Finding the biaxial strain in the (001) plane that gives TiN (rock salt) the wanted maximum zone-centre phonon frequency without LO shift

Target: a maximum zone-centre phonon frequency without LO shift of 319 cm⁻¹ for TiN (rock salt), within 2 cm⁻¹, to be reached by adjusting the biaxial strain in the (001) plane. Runs use GFN1-xTB in tblite. Possible settings: 0, +0.75, +1.5 and +2.25 % only.

A first calculation at 0 % yields 289 cm⁻¹. First run at an end of the range: too low. Remaining settings all lie on one side, and +0.75 % is next, with 305 cm⁻¹.

A linear estimate from the last two runs points to about +1.41 %. The closest available setting, +1.5 %, gives 320 cm⁻¹. This is within the tolerance, so the search ends.